Selecting a crystal from crystals that contain scandium by its density

The task is to identify, among 8 crystals that contain scandium, a crystal whose density equals 6.3 g/cm³ within 0.3 g/cm³. Calculations are performed with PBE+D3(BJ) in VASP 6.6.1 for one candidate at a time.

For every candidate the mean atomic mass is known in advance, and it is given in the table below.

| candidate | mean atomic mass (u) |
|---|---|
| ScGa3 (Cu3Au type) | 64 |
| ScRu3 (Cu3Au type) | 87 |
| ScSi2 (P6/mmm) | 34 |
| ScSF (P3m1) | 32 |
| ScAg (CsCl type) | 76 |
| ScAl3 (Cu3Au type) | 31 |
| Sc2C (P-3m1) | 34 |
| ScPt (CsCl type) | 120 |

For crystals that contain scandium, earlier results indicate that a higher mean atomic mass mostly comes with a higher density, so the next candidate is picked accordingly.

For ScSi2, with which the search opens, the result is 3.4 g/cm³. To raise the value toward the target, a crystal with a higher mean atomic mass is chosen next: ScGa3, at 64 u, which gives 6.3 g/cm³. That agrees with the target of 6.3 g/cm³ closely enough, so this is the crystal in question, and the search stops.